This entry searches 10 crystals of four elements for one whose longitudinal speed of sound is 4.791 km/s to within 0.100 km/s. Candidates are calculated one after another with PET-OMAD-S, using UPET 0.3.1.

Earlier calculations have already provided the volume per atom of every candidate, summarised in the table that follows.

| candidate | volume per atom (Å³) |
|---|---|
| BeAg2SiS4 (P1) | 18.621 |
| PdPtPbSb (P3m1) | 20.985 |
| TaNb5CN5 (P3m1) | 10.644 |
| Al6GaBSb8 (P-42m) | 27.453 |
| Sc4AlInN6 (C2/m) | 10.941 |
| Mg6TeSe3S2 (C2) | 25.899 |
| NbW2Si4Ge2 (C2/m) | 14.208 |
| Mg4TeSe2S (Amm2) | 26.840 |
| TiPtSiGe (Pm) | 15.692 |
| GaCdPd10As2 (Pmmm) | 15.471 |

Among crystals of four elements, a larger volume per atom has generally gone together with a lower longitudinal speed of sound in earlier results, which helps to decide which candidate to try.

1. The search opens with Sc4AlInN6, for which the result is 8.619 km/s.
2. As the result is too high, the search moves to a larger volume per atom and takes Mg4TeSe2S (26.840 Å³), which comes out at 4.301 km/s.
3. A straight line through the last two results puts the target at a volume per atom of about 25.036 Å³. Of the candidates left, Mg6TeSe3S2 comes nearest, at 25.899 Å³, and gives 4.607 km/s.
4. Since the result lies below the target, the next candidate should have a smaller volume per atom. The crystal PdPtPbSb, with 20.985 Å³, gives 3.470 km/s.
5. For PdPtPbSb the result departed from the target against expectation, showing that the volume per atom is only part of the picture. The search carries on from here. As the result is too low, the search moves to a smaller volume per atom and takes GaCdPd10As2 (15.471 Å³), which comes out at 4.761 km/s.

With this the result falls inside the tolerance, which identifies the crystal that was looked for.